In this example we search among 10 crystals that contain nitrogen. The goal is a band gap of 1.791 eV, within 0.090 eV. We run PBEsol calculations in VASP 6.6.1, one candidate after another.

The mean atomic mass does not need to be calculated. The table below gives it for every candidate.

```
candidate   structure  mean atomic mass (u)
Sc5B2N7           R3m                 24.60
Sc3Al2InN6         C2                 32.31
InN          wurtzite                 64.41
Ti3V2N5          Immm                 31.55
ZrRuN2          P-3m1                 55.08
KLi3H8N4          I-4                  7.75
InSiCN           P3m1                 42.23
AlNO4             I-4                 17.50
Zr4CN2         I4/mmm                 57.85
Zr2HfN3          C2/c                 67.16
```

Earlier work on crystals that contain nitrogen gives us a hint. If the mean atomic mass is higher, the band gap is mostly smaller. We follow this hint when choosing. Our first choice is ZrRuN2. For it we obtain 0.000 eV. The result is below what we want. We turn to Sc3Al2InN6, which has a lower mean atomic mass of 32.31 u. Its calculation gives 1.236 eV. A straight line through the last two results puts the target at a mean atomic mass of about 22.09 u. Of the remaining candidates, Sc5B2N7 comes nearest (24.60 u), and it gives 1.827 eV. Here we have found the crystal we were looking for. No more candidates need checking.